# Selection among films that contain nickel by density of states near the Fermi level

A crystal with a density of states near the Fermi level of 0.298 states/eV per atom within 0.050 states/eV per atom is sought among 12 films that contain nickel. The calculations, performed one candidate at a time, employ PBE in VASP.

Previously calculated values of the mean nearest-neighbour distance are available for all candidates and are reported in the table that follows.

```
candidate       crystal structure                     film  mean nearest-neighbour distance (Å)
Ni3Pt(111)             Cu3Au type                    8.4 Å                                 2.54
MnNi2Mo(001)                    –  11 Å, Mn at the surface                                 2.53
NiRu(101)                  P4/mmm                   12.7 Å                                 2.53
NiSi2(110)               fluorite                    7.7 Å                                 2.33
Ni2Pd3Pt5(101)                  –  11 Å, Ni at the surface                                 2.68
NiPdRuSi6(100)               I4mm                    5.9 Å                                 2.36
NiPdSiGe(010)              Pmn2_1                   11.4 Å                                 2.38
TiNiSi(001)                  Pnma                   14.1 Å                                 2.40
HfCoNiSi2(100)              I-4m2                    7.5 Å                                 2.32
FeNi6Pt(111)                    –   8 Å, Fe at the surface                                 2.50
NiAuSn2(11-20)              P-3m1                    8.3 Å                                 2.62
Co2NiIr(100)                    –  10 Å, Co at the surface                                 2.44
```

Among films that contain nickel, previous calculations indicate that a larger mean nearest-neighbour distance generally accompanies a higher density of states near the Fermi level, and the selection is made accordingly.

We begin with Ni2Pd3Pt5(101), for which the density of states near the Fermi level comes out as 1.832 states/eV per atom. This result is too high, so a crystal with a smaller mean nearest-neighbour distance is chosen next: NiSi2(110), with a mean nearest-neighbour distance of 2.33 Å. It gives 0.269 states/eV per atom. Accordingly, this is the crystal in question, and the search ends here.